### Finding the share of S replaced by Se at which SnS2 (Fd-3m) has a desired mean nearest-neighbour distance

To establish the share of S replaced by Se at which the mean nearest-neighbour distance of SnS2 (Fd-3m) equaled 2.71 Å to within 0.01 Å, a series of PBE calculations was run in the unnamed code. Only the settings 0, 25, 50, 87.5 and 100 % were available for the calculations.

The starting point was 50 %, with a result of 2.66 Å. As the value lay below the target and its dependence on the setting was not yet known, a second point at 100 % was calculated. It gave 2.75 Å.

A straight line through the last two runs reached the target at about 78 %. The nearest available setting, 87.5 %, gave 2.71 Å. With this value within the tolerance, the search ended.